Runs with r2SCAN in the unnamed plane-wave code search for the biaxial strain in the (0001) plane that brings the density of CuSn (NiAs type) to 8.286 g/cm³, within 0.030 g/cm³. The available settings are -2.4, -1.2, 0, +1.2 and +2.4 %, and nothing in between can be run.

A first calculation at 0 % returns 8.135 g/cm³.

Because stretching a crystal usually lowers its density, a value that is too low calls for a move toward -2.4 %. There the result is 8.398 g/cm³.

The last two results, joined by a straight line, point to about -1.4 %. At -1.2 %, the closest setting, the value is 8.275 g/cm³.

Close enough to 8.286 g/cm³. The search stops after three runs.